We need the pressure that brings the mean nearest-neighbour distance of ZrRu3N4 (Cmmm) to 2.1099 Å, within 0.0010 Å. Runs are made with PBEsol in Quantum ESPRESSO. Runs are possible at 0, 3, 6 and 12 GPa only.

First run, at 0 GPa: 2.1155 Å.

Current result: too high. From physics, pressure usually brings the atoms closer together. So the search moves to 6 GPa. Result: 2.1042 Å.

By a straight line through the last two results, the target lies at about 3.0 GPa. Closest setting: 3 GPa. It gives 2.1098 Å.

Result accepted: 3 GPa, with 2.1098 Å. Total: three runs.